## A search through films that contain nickel for a wanted value of work function

Problem: among 13 films that contain nickel, find one with a work function within 0.04 eV of 5.40 eV. Method: r2SCAN, in VASP, calculating one candidate after another. The table below lists the mean nearest-neighbour distance for each candidate, taken from earlier calculations.

```
candidate        crystal structure    film  mean nearest-neighbour distance (Å)
Ni2Si(111)            antifluorite   6.1 Å                                 2.24
HfNiSn(110)           half-Heusler   8.6 Å                                 2.54
ZrNi(010)                     Cmcm   9.9 Å                                 2.62
CoNiGe2(010)                Pmc2_1   5.9 Å                                 2.28
Ni3S2(0001)                    R32   4.7 Å                                 2.17
Hf2Ni3Si4(110)                Cmce   7.2 Å                                 2.36
NiW(110)                    P4/mmm   9.3 Å                                 2.55
NiRu2Si2Ge(110)             P4/mmm   6.3 Å                                 2.44
NiB(001)                      Cmcm   8.9 Å                                 1.93
ZnAl4Ni(100)                  I422  15.1 Å                                 2.45
NiCuSb2(11-20)               P-3m1   6.1 Å                                 2.54
CoNiSi2(010)                Pmn2_1   5.2 Å                                 2.25
NiRuMo(001)                   C2/m  18.0 Å                                 2.53
```

We can be guided by a trend seen before in films that contain nickel: those with a larger mean nearest-neighbour distance mostly have a smaller work function. A calculation for NiW(110) comes first and yields 4.36 eV. The value falls short, which points to a crystal with a smaller mean nearest-neighbour distance. For Ni3S2(0001) (mean nearest-neighbour distance 2.17 Å) the calculation yields 5.39 eV. This crystal meets the requirement, and we stop here after two runs.